Calculations with PBE in SIESTA were used to determine at which pressure the lattice parameter a of VW4Si10 (I4/mmm) came to 3.184 Å, within 0.002 Å. Runs could be performed only at 0, 2, 4, 6 and 8 GPa.

A first run was made at 0 GPa and gave 3.218 Å.

The value so far was too high. Since pressure usually shortens the lattice parameters, the next run used 2 GPa, which gave 3.206 Å.

Drawing a straight line through the last two results placed the target near 5.7 GPa. The closest setting available was 6 GPa, and it gave 3.185 Å.

The result lay within the tolerance of the target, so the search for 3.184 Å was complete after three runs.

The table below collects every run from this section, in the order in which they were performed.

| pressure (GPa) | a (Å) |
|---|---|
| 0 | 3.218 |
| 2 | 3.206 |
| 6 | 3.185 |